The lattice parameter a of ZnO (wurtzite) depends on the pressure. We look for the pressure that gives 3.228 Å, within 0.001 Å. For this we run rigid-ion Morse calculations in LAMMPS. Settings in between cannot be run. The allowed settings are 0, 2, 4 and 8 GPa.

At 2 GPa, the first run gives 3.236 Å. The last result was too high. The next step follows from the fact that pressure usually shortens the lattice parameters. We therefore try 4 GPa. The run gives 3.228 Å. This result matches 3.228 Å within the tolerance. So the search is complete.